We search 15 crystals of two elements for a density of 13.37 g/cm³, within 0.30 g/cm³, and calculate the density for one candidate at a time with r2SCAN+rVV10 in the unnamed code.

We already know the mean atomic mass of all candidates, as the following table shows.

```
candidate     structure  mean atomic mass (u)
MoS2       3R-MoS2 type                 53.36
SnH2             rutile                 40.24
KI            rock salt                 83.00
MgH2         CdCl2 type                  8.77
SiO2             rutile                 20.03
YCl                R-3m                 62.18
EuS           rock salt                 92.01
LuH2           fluorite                 59.00
NaF            P6_3/mmc                 20.99
CaIr2       cubic Laves                141.51
Li2S       antifluorite                 15.31
AlN         zinc blende                 20.49
KBr           rock salt                 59.50
Ga2O3             P-3m1                 37.49
NaH              P6_3mc                 12.00
```

Among crystals of two elements, a higher mean atomic mass mostly goes with a higher density, according to earlier results. This guides which candidate I pick next.

The search opens with NaF, which gives 2.40 g/cm³.

The value falls short of the target. We therefore try EuS, which has a higher mean atomic mass of 92.01 u, and obtain 6.16 g/cm³.

To raise the result, we look for a crystal with a higher mean atomic mass. CaIr2, at 141.51 u, gives 13.37 g/cm³.

The search stops here, after three runs, because this crystal meets the target closely enough.